Calculations with PBE in ABINIT are used to determine the biaxial strain in the (100) plane at which Cs2SnICl5 (I4mm) has an effective electron mass of 0.559 mₑ, to within 0.004 mₑ. No settings other than -1.5, 0, +1.5 and +3 % were considered in the runs.

At -1.5 %, the initial run returns 0.535 mₑ. A value that is too low at the very end of the range leaves only one direction open. The search accordingly moves to +1.5 %, where the result is 0.586 mₑ. From a linear estimate based on the last two runs, the target should lie near -0.1 %. A run at the nearest available setting, 0 %, gives 0.559 mₑ. The value falls within the tolerance, and the search stops here, having used three runs.